## Finding the biaxial strain in the (110) plane that gives ZnTe (zinc blende) the wanted mean nearest-neighbour distance

This page tracks a search: what biaxial strain in the (110) plane brings the mean nearest-neighbour distance of ZnTe (zinc blende) to 2.679 Å, to within 0.002 Å? The calculations use SevenNet-l3i5 in SevenNet. We pick the answer from -3, -2, -1 and 0 %, because those are the only settings we can run.

We start at -3 % and get 2.637 Å. So far the result is too low. We know that stretching a crystal usually moves its atoms apart, so the next run uses -1 % and gives 2.664 Å. A straight line through the last two points meets the target at roughly +0.1 %. At 0 %, the nearest setting, we get 2.679 Å. That is close enough to the target of 2.679 Å, and the search ends.

The table below lists every run described above, in the order we made them.

| strain (%) | mean nearest-neighbour distance (Å) |
|---|---|
| -3 | 2.637 |
| -1 | 2.664 |
| 0 | 2.679 |